## A survey of crystals of three elements in search of a wanted band gap

We want to find, among 12 crystals of three elements, one whose band gap is 5.160 eV to within 0.200 eV. Each candidate is calculated in turn with LDA in PySCF. The geometries used here come from an earlier relaxation with PBE. The mean atomic mass of each candidate is already known and is listed below.

```
candidate  structure  mean atomic mass (u)
GaAlN2          P3m1                    31
GaIn3N4           Pm                    59
Al4Sb3As       P-43m                    69
ZnCdTe2        P-4m2                   108
Nb2WMo3         Cmm2                   110
CoAgO2        P4/mmm                    50
Cd4Se3S        P-43m                    90
RbBrO3           R3m                    43
AlInAs2          R3m                    73
CdHgO2        P4/mmm                    86
RbClO3           R3m                    34
SrSi2Sn2       P-3m1                    76
```

Earlier results for crystals of three elements show that those with a higher mean atomic mass mostly have a smaller band gap. This guides the choice of the next candidate.

A first calculation for CoAgO2 yields a band gap of 0.000 eV. The result is too low. Following the rule of thumb, we pick RbClO3, which has a lower mean atomic mass of 34 u, and obtain 5.143 eV. This crystal is the one we were looking for, found after two runs.